Screening crystals of space group Cm for a wanted maximum zone-centre phonon frequency without LO shift

For a set of 9 crystals of space group Cm, the task is to find one with a maximum zone-centre phonon frequency without LO shift of 457.5 cm⁻¹, within 20.0 cm⁻¹. Candidates are calculated one by one with SevenNet-0+D3(BJ) in SevenNet 0.13.0.

Values of volume per atom from earlier calculations are collected for all candidates in the following table.

```
candidate     volume per atom (Å³)
In3Se2S                      28.49
Sb4Te5Se                     30.53
Bi2Sb4Te7Se2                 30.91
Bi3SbTe4S2                   30.22
MgZrTa2O8                    12.69
Hf3Se2S4                     22.16
GaIn3Se4                     28.55
Lu2AlGaO6                    12.00
In3TeSeS                     30.26
```

The next candidate was chosen using a trend from earlier results for crystals of space group Cm: a larger volume per atom mostly goes with a lower maximum zone-centre phonon frequency without LO shift.

GaIn3Se4 is calculated first, with a result of 250.7 cm⁻¹. The result is below the target, so we choose a crystal with a smaller volume per atom, namely Hf3Se2S4 (22.16 Å³). It gives 323.3 cm⁻¹. The value lies below the target. The next candidate, MgZrTa2O8, has a smaller volume per atom of 12.69 Å³ and gives 940.9 cm⁻¹. The target was 457.5 cm⁻¹. Judging by the results and the guiding rule, this requires a volume per atom from 12.69 Å³ to 22.16 Å³. No candidate left to try has a value in this window, so the search stops. The nearest value found was 323.3 cm⁻¹, for Hf3Se2S4.